**GaBPN (P3m1): pressure required for a target mean nearest-neighbour distance**

At which pressure does the mean nearest-neighbour distance of GaBPN (P3m1) come to 2.044 Å, within 0.001 Å? This is determined with rev-vdW-DF2 in Quantum ESPRESSO. Runs exist for 0, 2, 4 and 6 GPa and for no other setting.

A first run at 2 GPa gives 2.036 Å. The result is too low. It is known that pressure usually brings the atoms closer together, which points to 0 GPa. The run at 0 GPa gives 2.044 Å. This meets the target within tolerance, which ends the search.